The runs below search for the biaxial strain in the (001) plane that gives BaTiO3 (cubic perovskite) a band gap of 3.063 eV, allowing 0.007 eV either way. They were done with G0W0@LDA in ABINIT. Structural relaxation was done beforehand with PBEsol, and the values here were calculated on those structures. Within this data set, results can only be looked up at -1.5, -0.75, 0, +0.75 and +1.5 %.

A first run is made at 0 %. It gives 3.124 eV.

That is too high, but one result alone does not tell which way to move. So the next run is at +1.5 %, which gives 2.998 eV.

A straight line through the last two runs reaches the target at about +0.73 %. The nearest available setting is +0.75 %, which gives 3.062 eV.

This is within the tolerance, and the search ends after three runs.

The table below lists all of the runs described above, in the order in which they were made.

| strain (%) | band gap (eV) |
|---|---|
| 0 | 3.124 |
| 1.5 | 2.998 |
| 0.75 | 3.062 |